# Determination of the biaxial strain in the (001) plane that sets the mean nearest-neighbour distance of TiH (P4_2/mmc)

This search looks for the biaxial strain in the (001) plane that gives TiH (P4_2/mmc) a mean nearest-neighbour distance of 1.8719 Å, allowing 0.0006 Å. All runs are done in MACE with MACE-MPA-0. The available settings are restricted to -2.4, -1.2, 0, +1.2 and +2.4 %.

The first run, at 0 %, gives 1.8674 Å. +2.4 % is chosen next because the value so far is too low and stretching a crystal usually moves its atoms apart. It gives 1.8718 Å. This meets the target of 1.8719 Å within the tolerance, and the search is complete after two runs.